### Finding a crystal with a wanted substitution energy among selenium-doped crystals

Using r2SCAN in the unnamed code, we calculate the substitution energy of 14 selenium-doped crystals one at a time until we find one at 2.333 eV, within 0.200 eV.

The table below lists the change in volume per atom of each candidate, taken from earlier calculations.

```
candidate  crystal structure                      defect  change in volume (%)
MgGeAs2                I-42d  Se-doped, cell of 32 atoms                   1.6
Zn2PN3                Cmc2_1  Se-doped, cell of 36 atoms                   4.7
Ti6CN5                  C2/m  Se-doped, cell of 24 atoms                   6.5
Ta2O5                   Cmmm  Se-doped, cell of 42 atoms                   0.2
ZnCN2                  I-42d  Se-doped, cell of 32 atoms                   5.0
GaAlN2                  P3m1  Se-doped, cell of 48 atoms                   3.8
AlIn5N6                 P3m1  Se-doped, cell of 36 atoms                   4.2
LaMo6S8                  R-3  Se-doped, cell of 30 atoms                   0.9
Hf5Te4                  I4/m  Se-doped, cell of 27 atoms                  −1.1
Ga2S3                   P6_1  Se-doped, cell of 30 atoms                   0.7
Bi2TeO2               I4/mmm  Se-doped, cell of 25 atoms                  −1.5
TiO2                    Pnma  Se-doped, cell of 24 atoms                   8.1
CuInS2                 I-42d  Se-doped, cell of 32 atoms                   3.1
Ru2PS2Br                P2_1  Se-doped, cell of 24 atoms                  −1.3
```

Within selenium-doped crystals, earlier results link a larger change in volume per atom to a higher substitution energy in most cases. This relation shapes the choice of candidates. A first run for Se-doped Ga2S3 yields 0.284 eV. The result is below the target, which points to a crystal with a larger change in volume per atom. Next is Se-doped GaAlN2 (3.8 %), giving 5.298 eV. The last two results define a straight line that reaches the target at a change in volume per atom of about 2.0 %. Among those left, Se-doped MgGeAs2 is closest (1.6 %), and its result is 1.995 eV. Since the value is too low, we picked Se-doped CuInS2, which has a larger change in volume per atom of 3.1 %. The result is 2.457 eV. This crystal meets the target within the tolerance, so no further candidates were needed after four runs.